**Screening crystals that contain gallium for a target mean nearest-neighbour distance**

This section reports on a search among 11 crystals that contain gallium for one with a mean nearest-neighbour distance of 1.62 Å, with a tolerance of 0.03 Å. Each candidate is calculated in turn with r2SCAN+rVV10 in VASP.

The table below gives the known mean atomic mass for every candidate.

| candidate | mean atomic mass (u) |
|---|---|
| Al2Ga2SbN3 (Cm) | 44.6 |
| GaGe2BiSe5 (P3m1) | 91.0 |
| GaInAs2 (R-3m) | 83.6 |
| AlGa2P2N (Imm2) | 40.4 |
| GaBP2 (P3m1) | 35.6 |
| GaN (zinc blende) | 41.9 |
| GaInO2 (P4mm) | 54.1 |
| GaInTe2 (P-6m2) | 109.9 |
| GaB5P3N3 (Amm2) | 21.6 |
| NbGaC2 (P6_3mc) | 46.7 |
| GaIn7GeSe7 (P3m1) | 93.7 |

Earlier results for crystals that contain gallium show that those with a higher mean atomic mass mostly have a larger mean nearest-neighbour distance, and this guides the choice of candidates.

The search started from GaGe2BiSe5, for which the calculated mean nearest-neighbour distance is 2.66 Å.

The result lies above the target. Accordingly, GaB5P3N3 was selected, whose mean atomic mass of 21.6 u is lower. Its calculation yielded 1.62 Å.

As this agrees with the target of 1.62 Å, the crystal in question is the one sought, found after two runs.